# Tuning the in-plane stress of Hg2TeS (P-4m2) by biaxial strain in the (001) plane

The task in this entry is to find the biaxial strain in the (001) plane at which the in-plane stress of Hg2TeS (P-4m2) comes to 0.23 GPa, with a tolerance of 0.05 GPa. I use Stillinger-Weber in LAMMPS. I can only run calculations at the following settings: -1, -0.5, +0.5 and +1 %.

The run at +1 % comes first and gives 0.50 GPa. With the value too high at this point, I use the fact that more stretching needs more tensile stress. Accordingly I run −0.5 % next, which gives −0.24 GPa.

From the last two runs, a straight line points to about +0.45 %. At +0.5 %, the nearest available setting, the result is 0.25 GPa. This is within the tolerance, so I stop here.